**Mean nearest-neighbour distance of Si2GeSn2 (R3m) as a function of biaxial strain in the (0001) plane**

Calculations with PBEsol, performed in VASP, are used to determine the biaxial strain in the (0001) plane at which Si2GeSn2 (R3m) attains a mean nearest-neighbour distance of 2.537 Å, within 0.003 Å. The admissible settings for a run are limited to -2, -1, 0, +1 and +2 %.

The first run, at +1 %, gives 2.544 Å. At this stage the result was too high. It is known that stretching a crystal usually moves its atoms apart. Accordingly, the search moved to −1 %, where the calculated value was 2.517 Å. The target is enclosed by the runs at −1 % and +1 %. The setting 0 % lies between them and gives 2.531 Å. Between the adjacent settings 0 % and +1 % the calculated value passes the target of 2.537 Å, but neither result is within the tolerance. Interpolating linearly gives an estimated setting of about +0.5 %. The closest result obtained is that for 0 %, 2.531 Å.